Here we search for the biaxial strain in the (001) plane that gives Mo4TeSe7 (Pm) a band gap of 0.91 eV, within 0.01 eV. Each run is a calculation with G0W0@PBE in VASP. The crystal structures themselves come from an earlier relaxation with PBE+D3(BJ), a separate method. We can only run the calculations at the following settings: 0, +1.5, +3 and +4.5 %. Values in between are not available.

The calculation at 0 % comes first and gives 0.95 eV.

Here is what we know so far: the first run used the end of the range, and its value is too high. The remaining settings all lie on one side of it. Trying +1.5 % next, we get 0.91 eV. This result is within the tolerance, and we are done after two runs.